**Which biaxial strain in the (100) plane gives Bi4Te3S3 (Cm) the right minimum direct gap**

At which biaxial strain in the (100) plane does Bi4Te3S3 (Cm) reach a minimum direct gap of 0.37 eV, within 0.01 eV? We answer that by running PBE+D3(BJ) calculations in VASP 6.6.1. Keep in mind that the choices are 0, +0.8, +1.6 and +2.4 %. We can't do a run at any other setting.

Our first run is at +0.8 %, and it comes out at 0.43 eV. We're over the target. To see which way things go, we try +1.6 %, and that gives 0.40 eV. The linear estimate from the last two runs puts the target at about +2.40 %. At +2.4 %, the nearest option, we get 0.36 eV. This result meets the target within the tolerance, and with three runs made, we're finished.